## Screening of crystals that contain cobalt for a given maximum instantaneous d-shell moment

The aim was to find which of 11 crystals that contain cobalt has a maximum instantaneous d-shell moment of 1.52 μB, within 0.02 μB. Candidates were calculated one after another using PBEsol+DMFT in w2dynamics 1.1.5 on the bands of Quantum ESPRESSO 7.5. Structural relaxation was carried out earlier with a separate method, r2SCAN. The DMFT results are for the paramagnetic state at 600 K. Earlier calculations provide the maximum lasting d-shell moment for every candidate. These values are given in the following table.

```
candidate       structure  max. lasting moment of a d shell (μB)
Co2B         antifluorite                                   0.36
Ta2Al3Co             R-3m                                   0.24
Al8Co              I4/mmm                                   0.18
Ti2CoNi2Si4          P3m1                                   0.07
VAlCo2             P4/mmm                                   0.60
AlGa2Co2            P-3m1                                   0.20
Co3NiSi3Ge             R3                                   0.08
Hf2Co              I4/mcm                                   0.14
V3GaCo4            I4/mmm                                   0.68
InCo3C              Pm-3m                                   0.32
ZrCo            CsCl type                                   0.57
```

Earlier results for crystals that contain cobalt show that those with a larger maximum lasting d-shell moment mostly have a larger maximum instantaneous d-shell moment. This trend guides the choice of candidates.

For the first candidate, Co2B, the maximum instantaneous d-shell moment came out as 1.48 μB. To raise the result, the next candidate needed a larger maximum lasting d-shell moment. ZrCo, with 0.57 μB, gave 1.52 μB. It is therefore the crystal that was looked for. The search required two runs.